### Selecting a crystal by its density of states near the Fermi level from among films that contain tantalum

Among 11 films that contain tantalum, one is sought with a density of states near the Fermi level of 0.406 states/eV per atom, within 0.030 states/eV per atom. Since each density of states near the Fermi level must be calculated with PBE in VASP 6.6.1, the candidates are taken one by one.

The mean nearest-neighbour distance of each candidate is known from earlier calculations and is listed in the following table.

<table>
<tr><th>candidate</th><th>crystal structure</th><th>film</th><th>mean nearest-neighbour distance (Å)</th></tr>
<tr><td>HfTaWC3(001)</td><td>–</td><td>10 Å, W at the surface</td><td>2.187</td></tr>
<tr><td>TiTa2C3(010)</td><td>Immm</td><td>8.9 Å</td><td>2.132</td></tr>
<tr><td>TaNbP2(100)</td><td>Imm2</td><td>5.0 Å</td><td>2.505</td></tr>
<tr><td>TaV(100)</td><td>P2_1/m</td><td>11.0 Å</td><td>2.622</td></tr>
<tr><td>Ta3WO8(010)</td><td>Cmmm</td><td>3.5 Å</td><td>1.977</td></tr>
<tr><td>TiTa2NbSi4(100)</td><td>–</td><td>7 Å, Nb at the surface</td><td>2.582</td></tr>
<tr><td>TaSi2(001)</td><td>Fddd</td><td>10.8 Å</td><td>2.575</td></tr>
<tr><td>HfTaNbC3(110)</td><td>I4mm</td><td>9.1 Å</td><td>2.170</td></tr>
<tr><td>TaNb2C3(001)</td><td>I4/mmm</td><td>20.2 Å</td><td>2.197</td></tr>
<tr><td>TaNbAsP(010)</td><td>Imm2</td><td>10.3 Å</td><td>2.534</td></tr>
<tr><td>Ta2NbC3(001)</td><td>Immm</td><td>19.0 Å</td><td>2.201</td></tr>
</table>

Among films that contain tantalum, a larger mean nearest-neighbour distance has mostly been found together with a higher density of states near the Fermi level in earlier results. The search makes use of this.

The calculation for HfTaNbC3(110), the first candidate, yields 0.239 states/eV per atom. Too low. We move to a larger mean nearest-neighbour distance and take Ta2NbC3(001), whose mean nearest-neighbour distance is 2.201 Å. The result is 0.387 states/eV per atom. The result falls within the tolerance, and the search among the crystals stops here after two runs.